## Target band gap: a search among crystals of space group P-4m2

This workflow searches 16 crystals of space group P-4m2 for a band gap of 1.34 eV, accepting results within 0.10 eV. Each candidate is calculated in turn with r2SCAN in the unnamed plane-wave code. Earlier calculations give the following values of volume per atom for the candidates.

```
candidate,volume per atom (Å³)
AgI2,37.60
B2BiAs,16.90
HfSnO4,11.30
SiC3,8.00
B2SbAs,15.84
AlBP2,15.89
Ga3InN4,12.34
Si3Ge,20.73
SiGe3,22.04
MgZnTe2,31.15
ZnCdSe2,25.68
Al2GaN3,10.74
GaInAs2,25.54
Ti2CuP3,14.51
GaAl3N4,10.66
Al4SbP3,22.53
```

The choice of candidate is guided by earlier results for crystals of space group P-4m2: in these, the volume per atom and band gap mostly move in opposite directions, so a larger volume per atom points to a smaller band gap.

First, GaAl3N4 is calculated, giving 3.82 eV. As the value exceeds the target, a crystal with a larger volume per atom is chosen next. This is ZnCdSe2, at 25.68 Å³, and the result is 1.31 eV. That matches the target within the tolerance, and the search stops.